Finding the biaxial strain in the (0001) plane that gives TiMoN2 (P-3m1) a chosen volume per atom

Which biaxial strain in the (0001) plane gives TiMoN2 (P-3m1) a volume per atom of 9.750 Å³, within 0.010 Å³? We answer this with PBEsol calculations in VASP 6.6.1. We restrict the search to 0, +0.5, +1 and +1.5 %, since these are the only settings at which a run is possible.

The first run, at 0 %, gives 9.608 Å³. The value so far is too low. Since stretching a crystal usually gives it more volume, we move to +0.5 %, which gives 9.682 Å³. The last two runs, joined by a straight line, put the target at about +0.96 %. We take +1 % as the nearest setting and find 9.756 Å³. That value lies close enough to the target, 9.750 Å³, and we stop after three runs.